**ScAl3B2N6 (P3m1): dependence of the band gap on pressure**

Target: a band gap of 2.45 eV (tolerance 0.01 eV) for ScAl3B2N6 (P3m1), adjusted through the pressure. Method: PBE, Quantum ESPRESSO. Calculations are available only at 0, 4, 8 and 16 GPa.

At 8 GPa, the first calculation yields 2.49 eV. Since the result exceeds the target and one run does not indicate the direction, a second calculation was made at 16 GPa. It yields 2.53 eV. A straight line through the last two runs reaches the target at about 0.0 GPa. The nearest available setting is 0 GPa, which gives 2.42 eV. The last two results, connected by a straight line, meet the target at about 4.4 GPa. At 4 GPa, the closest available setting, the result is 2.46 eV. With this result inside the tolerance, the search is complete. It required four runs.